## Finding the share of Ru replaced by Al that gives LaRu2 (cubic Laves) the right volume per atom

The aim here is to find the share of Ru replaced by Al at which the volume per atom of LaRu2 (cubic Laves) reaches 19.04 Å³, within 0.08 Å³. Calculations with PET-OMat-S in UPET provide the answer. Runs are available at 0, 25, 50, 75 and 100 % and at no other settings.

A first calculation at 50 % yields 20.19 Å³. Too high, then. With just one result there is no telling which way to turn, so the search tries 100 % next and obtains 22.58 Å³. Fitting a straight line to the last two points puts the target near 26 %. At 25 %, the nearest setting available, the result is 19.26 Å³. The direction was right and the distance too short. Going on to 0 % gives 19.06 Å³. With that, the target of 19.04 Å³ is met within the tolerance, and four runs turned out to be enough.